For Sr2ZnTeO6 (C2/m), we vary the biaxial strain in the (001) plane until the band gap matches 1.56 eV to within 0.02 eV, calculated with PBEsol in VASP 6.6.1. Calculations are available only at -0.75, 0, +0.75 and +1.5 %.

A first calculation at 0 % returns 1.68 eV. The value is too high. To learn which way to move, a second run at -0.75 % is made, giving 1.74 eV.

Linear estimation from the two latest runs gives about +1.50 %. The nearest available setting is +1.5 %, which returns 1.53 eV. Between 0 % and +1.5 % the result crosses the target, so the run at +0.75 % follows, giving 1.61 eV. No available setting meets the tolerance. The target 1.56 eV falls between the results for +0.75 % and +1.5 %, of which +1.5 % comes closest at 1.53 eV, and a straight line between them reaches the target near +1.22 %.